Among crystals of space group Amm2, one crystal with the wanted volume per atom

The task is to find, among 11 crystals of space group Amm2, one whose volume per atom equals 21.586 Å³ to within 0.400 Å³. Candidates are calculated one after another with r2SCAN, using VASP 6.6.1.

For each candidate, the mean atomic mass is available in advance, as shown here.

```
candidate   mean atomic mass (u)
Zr3V2MoSi3                    62
NaTaO3                        50
ZrSi3C4                       28
AlGa2SbP4                     52
ZrTa5NiGe2                   133
Zn3CdSeS3                     60
SiPbO3                        57
Ca2GeSn                       68
Ba3PbO4                       85
Al3B3PN5                      18
LiAg3Pd2H4                    55
```

Earlier results for crystals of space group Amm2 show that those with a higher mean atomic mass mostly also have a larger volume per atom, and this guides the choice among the candidates.

Beginning with Ca2GeSn, the volume per atom is found to be 27.585 Å³. The result exceeds the target, and the search turns to a lower mean atomic mass. The choice is ZrSi3C4, at 28 u, which yields 11.840 Å³. Linear estimation gives a mean atomic mass of about 53 u for the target. Among the candidates left, AlGa2SbP4 lies nearest at 52 u, and its result is 21.379 Å³. That matches the target of 21.586 Å³, so this crystal is the one being looked for.